Which pressure brings the density of As (I4_132) to 3.05 g/cm³, within 0.01 g/cm³? PBEsol calculations in the unnamed plane-wave code are made at several settings to find out. The available settings are limited to -2, -1, 0, 0.3, 1.5, 5, 7.5 and 10 GPa.

A first calculation at 0 GPa yields 3.03 g/cm³.

It is known that pressure raises the density. The value so far being too low, 0.3 GPa was chosen next and gave 3.05 g/cm³.

The target of 3.05 g/cm³ is met within the tolerance, and the search is complete.